Our target is a minimum direct gap of 2.3 eV, within 0.1 eV, among 13 crystals that contain chlorine. Candidates are calculated one at a time with r2SCAN+rVV10 in VASP.

Earlier calculations give the formation energy for every candidate, as summarised in the following table.

| candidate | formation energy (eV/atom) |
|---|---|
| BiTeCl (P6_3mc) | -0.705 |
| InCl (Cmcm) | -0.992 |
| Cs2CaH2Cl2 (P4/mmm) | -1.492 |
| WCl6 (Im-3m) | -1.035 |
| CdCl2 (R-3m) | -1.395 |
| PbHCl2 (P2_1/c) | -0.688 |
| Ga2NCl (P-6m2) | -0.416 |
| SnCl2 (Pnma) | -1.208 |
| GeICl (Pnma) | -0.741 |
| TiAsCl (P3m1) | -1.113 |
| SnHCl2 (P2_1/c) | -0.668 |
| Zn3Bi2S2Cl8 (C2/m) | -1.098 |
| Mg3ICl5 (P31m) | -2.068 |

In earlier results for crystals that contain chlorine, candidates with a higher formation energy mostly had a smaller minimum direct gap, so we let the formation energy steer the search. The search starts with Ga2NCl, which gives 0.7 eV. This is too low, so we turn to a crystal with a lower formation energy: InCl, whose formation energy is -0.992 eV/atom. It gives 1.3 eV. A straight line through the last two results puts the target at a formation energy of about -1.952 eV/atom. Of the candidates left, Mg3ICl5 comes nearest, with -2.068 eV/atom, and it gives 5.5 eV. Drawing a straight line through the last two points, we expect the target at a formation energy of roughly -1.248 eV/atom. SnCl2, at -1.208 eV/atom, is the nearest of those remaining and gives 3.6 eV. The result exceeds the target, which points to a higher formation energy. We therefore take WCl6 (-1.035 eV/atom) and obtain 2.3 eV. This meets the target of 2.3 eV within the tolerance, so the search ends with this crystal.